Using VASP 6.6.1 with PBEsol, we determined which strain along [100] under uniaxial stress brings the transverse strain of ZrHfN2 (P4/mmm) to −0.26 %, allowing a deviation of 0.06 %. Runs are available at -2, -1, +1 and +2 % and at no other settings.

The first run, at −2 %, gives 0.58 %.
The value obtained so far is too high. Since a crystal that is stretched in one direction usually shrinks across it, the next run was made at −1 %, which gives 0.29 %.
From the last two runs, a linear estimate puts the target at approximately +0.9 %. At +1 %, the closest available setting, the value is −0.29 %.
This lies within the tolerance, and the search ends here.